# Identifying a crystal with a prescribed electron affinity among films with (110) faces

The goal was to identify which of 10 films with (110) faces has an electron affinity of 1.11 eV to within 0.20 eV. For this purpose, the electron affinity was calculated with LDA in VASP, one candidate after another. The structures entering the calculations were taken from an earlier relaxation with PBEsol. For each candidate, the band gap obtained in earlier calculations is given in the table below.

```
candidate,crystal structure,film,band gap (eV)
CdCN2(110),I-42d,3.4 Å,2.487
PtSnS4(110),Imma,7.6 Å,0.474
Rb4HCl3(110),P4/mmm,16.1 Å,2.772
GeSnO4(110),I4_1md,6.9 Å,1.797
InN(110),zinc blende,14.1 Å,0.302
CsF(110),rock salt,8.4 Å,4.512
MgO(110),rock salt,14.9 Å,2.147
Si3SO5(110),–,"11 Å, S at the surface",2.841
Mg3ZnO4(110),P4/mmm,10.6 Å,2.454
In3SbAs2(110),–,"13 Å, Sb at the surface",0.237
```

The choice of candidates was guided by earlier results for films with (110) faces, in which a larger band gap mostly goes together with a smaller electron affinity.

The search started with Mg3ZnO4(110), whose electron affinity comes out as 2.67 eV. The value exceeds the target, and we therefore selected Si3SO5(110), whose band gap of 2.841 eV is larger. Its calculation gives 4.38 eV. The value for Si3SO5(110) departs further from the target, against the expected trend, so the band gap evidently does not determine the outcome on its own. We nevertheless continued the search. As the value lies above the target, the search continued with CsF(110), which has a larger band gap of 4.512 eV and gives 0.99 eV. The crystal thus meets the target of 1.11 eV within the tolerance and is the one the search was aimed at.